**Dependence of the mean nearest-neighbour distance of Sc2In (P6_3/mmc) on biaxial strain in the (11-20) plane**

We sought the biaxial strain in the (11-20) plane at which the mean nearest-neighbour distance of Sc2In (P6_3/mmc) reaches 2.959 Å within 0.001 Å, using PBEsol calculations in VASP 6.6.1. Calculations are available only at the following settings: -0.5, 0, +0.5 and +1 %.

The search started at 0 % with a result of 2.955 Å. It is known that stretching a crystal usually moves its atoms apart. As the value so far was too low, the search moved to +0.5 %, where the result was 2.960 Å. The tolerance is thus satisfied, and the search terminates after two runs.